The aim is to find the strain along [001] under uniaxial stress at which TiW (Cmmm) attains a maximum zone-centre phonon frequency without LO shift of 264 cm⁻¹, to within 2 cm⁻¹. Calculations with EAM in LAMMPS provide the answer. Only the settings 0, +1.2, +2.4 and +3.6 % enter the calculations, so the answer must come from among them.

Starting at 0 %, we find 285 cm⁻¹. With the first run at the edge of the range and its value too high, every remaining candidate lies on one side. The search turns to +2.4 % and obtains 264 cm⁻¹. This value, 264 cm⁻¹ at +2.4 %, meets the target, and the search stops.